We look for a band gap of 2.169 eV, within 0.070 eV, among 14 crystals of space group R3m. The band gap is calculated with PBE0 in VASP, one candidate at a time. We did not relax the structures with the same method. That step was done with PBE+D3(BJ). For each candidate we already know the mean atomic mass. The table lists it.

| candidate | mean atomic mass (u) |
|---|---|
| InBi3Se3S3 | 107.5 |
| NaYI2F2 | 67.3 |
| BiSbTe3 | 142.7 |
| Bi4Te3S3 | 131.5 |
| Al2SeS | 41.2 |
| WS2 | 82.7 |
| InSb3Te3Se3 | 110.0 |
| TaBiC2 | 103.5 |
| Mg2AsBr | 50.9 |
| ScSbTeSe2 | 90.5 |
| LiHO | 8.0 |
| MoS2 | 53.4 |
| Mg2SbBr | 62.6 |
| YAgI2F2 | 81.4 |

We can lean on earlier results for crystals of space group R3m. In those, crystals with a higher mean atomic mass mostly had a smaller band gap. The choice follows this trend.

1. We begin with InSb3Te3Se3 and get 0.924 eV.
2. We are below the target. So we look for a lower mean atomic mass. WS2, at 82.7 u, gives 2.145 eV.

So the search ends here, after two runs. This is the crystal we wanted.